Which of 8 crystals that contain lanthanum has a density of states near the Fermi level of 1.618 states/eV per atom, within 0.050 states/eV per atom? We calculate the density of states near the Fermi level with AM05 in SIESTA, one candidate at a time.

The mean atomic mass of every candidate is already known:

\begin{tabular}{lrr}
\hline
candidate & structure & mean atomic mass (u) \\
\hline
LaGa3Pt & I4mm & 108.63 \\
SrLa & R-3m & 113.27 \\
LaPd2P2 & I4/mmm & 82.74 \\
LaSe & rock salt & 108.94 \\
La6MgInC2 & P4/mmm & 99.66 \\
LaVO3 & R-3c & 47.57 \\
LaTiSO2 & P4/mmm & 50.17 \\
LaTiSeO2 & P4/mmm & 59.55 \\
\hline
\end{tabular}

In crystals that contain lanthanum, a higher mean atomic mass usually comes with a higher density of states near the Fermi level, according to earlier results. The search relies on this. The first candidate is LaPd2P2, with a density of states near the Fermi level of 0.296 states/eV per atom. Since the value is too low, we choose SrLa (R-3m), whose mean atomic mass is higher at 113.27 u. Its result is 1.683 states/eV per atom. A linear estimate points to a mean atomic mass of roughly 111.84 u. The closest remaining candidate is LaSe, with 108.94 u. It yields 0.601 states/eV per atom. After three runs, no candidate remains in the expected range. Judging by the results and the rule behind the search, the wanted crystal should have a mean atomic mass between 108.94 u and 113.27 u. No untried crystal lies there. The closest result comes from SrLa (R-3m), with 1.683 states/eV per atom.